Using Quantum ESPRESSO 7.5 at the PBEsol level, we search for the pressure at which the Grüneisen parameter of GaSb (zinc blende) equals 0.469 within 0.010. The set of settings at which runs were possible comprises 0, 1, 2, 3 and 4 GPa and no others.

An initial calculation at 2 GPa yields 0.614. This value is too high, and since a single run does not indicate the direction of change, a second run is made at 4 GPa. It gives 0.469. This value lies within the tolerance, and the search therefore ends after two runs.